### Finding the number of layers that gives HfSe2 (CdI2 type) a target minimum direct gap

Find the number of layers for which the minimum direct gap of HfSe2 (CdI2 type) is 2.340 eV, to within 0.004 eV. The minimum direct gap comes from HSE06@PBE calculations in GPAW. All structures were first relaxed with PBE+D3(BJ). The calculations here then started from them. The available settings are 1, 2, 3 and 4 layers. There are no runs at any other setting.

We start at 2 layers. That gives 2.366 eV. That is too high, and one run does not tell us which way to go. So a second run at 3 layers: it gives 2.339 eV. That is close enough to 2.340 eV, within the tolerance, so the search ends after two runs.